The band gap of Mg3ZnO4 (P4/mmm) depends on the strain along [001] under uniaxial stress. Which strain along [001] under uniaxial stress gives 3.969 eV, within 0.020 eV? r2SCAN calculations in Quantum ESPRESSO are used to find out. Geometries were not relaxed here. They were taken from a relaxation with LDA. Runs are available only at -4.5, -3, -1.5 and 0 %.

First run: 0 %, giving 3.600 eV. First run: extreme setting, value too low. Remaining settings lie on one side. Run at -1.5 % gives 3.726 eV.

By a straight line through the last two results, the target lies near -4.4 %. So the next run is at -4.5 %. It gives 3.975 eV. This meets the target of 3.969 eV. No further runs.